## Which biaxial strain in the (010) plane brings the volume per atom of Sn2SbS2I3 (Cmcm) to a set value?

You vary the biaxial strain in the (010) plane for Sn2SbS2I3 (Cmcm) until its volume per atom comes to 30.878 Å³ within 0.050 Å³. The calculations run in Quantum ESPRESSO 7.5 with rev-vdW-DF2. You can run the calculation only at 0, +1, +2 and +3 %.

A first calculation at 0 % gives 30.164 Å³. So far the result is too low. We know that stretching a crystal usually gives it more volume. This tells us which side to search, and the next run uses +2 %, which gives 30.880 Å³.

The value is within the tolerance, and the search ends after two runs. If you interpolate between the runs, you get about +1.99 % for exactly 30.878 Å³.